This search targets a lattice parameter c of 5.7684 Å, within 0.0050 Å, for Ni3PtSi2Ge2 (Pm), varying the pressure. All runs use PBE in VASP. Calculations are available only at the following settings: 0, 1.5, 3 and 6 GPa.

The first run, at 3 GPa, gives 5.8147 Å. It is known that pressure usually shortens the lattice parameters. As the value was too high, the search moved to 6 GPa, and the result was 5.7718 Å. This meets the target: at 6 GPa, the value is 5.7718 Å, found after two runs.